The task is to find the biaxial strain in the (100) plane that gives Ba2TiTaO6 (P4/mmm) a mean nearest-neighbour distance of 2.173 Å. The result may differ from the target by 0.003 Å. Each run uses PBE in Quantum ESPRESSO. Runs can be carried out at -2, -1, 0, +1 and +2 % and at no other settings.

A first calculation at +1 % yields 2.185 Å. At this point the value is too high. The relevant fact is that stretching a crystal usually moves its atoms apart. This points to -1 % as the next setting. The run gives 2.168 Å. By a linear estimate, the target lies at about -0.4 %. We take the nearest available setting, 0 %. The result is 2.181 Å. No available setting meets the target. The results for -1 % and 0 % lie on either side of 2.173 Å. Both miss the tolerance. The closest is -1 %, which gives 2.168 Å. Straight-line interpolation puts the target at about -0.6 %.